## Finding the pressure at which Sc2TaNbO8 (Pnc2) reaches a wanted density

At which pressure does the density of Sc2TaNbO8 (Pnc2) reach 5.994 g/cm³, within 0.020 g/cm³? We answer this with r2SCAN calculations in VASP 6.6.1. Runs can be performed at 0, 4, 8, 12 and 16 GPa, but not at any intermediate setting.

The first calculation, at 0 GPa, yields 5.874 g/cm³. Given that pressure raises the density, we step from a result that is too low to 8 GPa. There we find 6.084 g/cm³. A linear estimate from the last two results points to about 4.6 GPa, so we run at 4 GPa and obtain 5.982 g/cm³. This is within the tolerance, so the search ends here after three runs.